Screening crystals that contain indium by band gap: a guide for beginners

This search asks which of 9 crystals that contain indium reaches a band gap of 0.387 eV, with a tolerance of 0.040 eV. The calculations use r2SCAN in VASP 6.6.1 and treat the candidates one by one. Before these calculations, the crystal structures had already been relaxed with a different method, PBE.

The table below gives the mean atomic mass of each candidate, a value we already know before the search begins.

```
candidate    structure  mean atomic mass (u)
AlIn3N4           P3m1                    53
In6SbAsP4           C2                    84
AlInCu2O4         C2/m                    42
In5Bi             R-3m                   131
AlInNi2         P4/mmm                    65
In3Cu2Ag2Sn       Pmm2                   101
Sc3InN4           Fmmm                    38
GaIn2As2P         Imm2                    80
In4SbAs2P         Pmm2                    95
```

To choose among the candidates, we rely on earlier results for crystals that contain indium. In those, a higher mean atomic mass has mostly been accompanied by a smaller band gap.

A first calculation for Sc3InN4 gives 1.107 eV. Since the result is too high, the next candidate should have a higher mean atomic mass. In6SbAsP4, at 84 u, gives 0.381 eV. Since this result falls within the tolerance, we have found the crystal that matches 0.387 eV, after two runs.